I look for an elastic constant C12 of 43.7 GPa, within 2.0 GPa, among 14 crystals of space group R3m that contain sulfur. The calculations are done with PET-OMat-S in UPET, one crystal at a time.

Here is the mean nearest-neighbour distance of each candidate, as found in earlier calculations.

```
candidate   mean nearest-neighbour distance (Å)
TiSn3Te4S4                                 2.64
Cd5TeSe2S2                                 2.64
LiCrSeS                                    2.50
Zn7Se3S4                                   2.39
GePbTeS                                    2.85
Mg3ZnSe3S                                  2.47
ZnBe3SeS3                                  2.17
Hg5TeSe2S2                                 2.66
Be2Cd5S7                                   2.37
V4SeS7                                     2.32
Co3Si2SeS                                  2.23
NbGaCS                                     2.26
GeSnTeS                                    2.80
Mg5Se4S                                    2.55
```

I rely on a pattern seen earlier for crystals of space group R3m that contain sulfur: those with a larger mean nearest-neighbour distance mostly show a lower elastic constant C12. For Be2Cd5S7, the first candidate, I find 46.9 GPa. That is too high, so I turn to a crystal with a larger mean nearest-neighbour distance: Mg3ZnSe3S, at 2.47 Å. It gives 38.1 GPa. A linear estimate from the last two runs gives a mean nearest-neighbour distance of about 2.41 Å. The closest candidate still available is Zn7Se3S4, at 2.39 Å, and it comes out at 45.5 GPa. This is close enough to the target of 43.7 GPa, so I stop here with this crystal after three runs.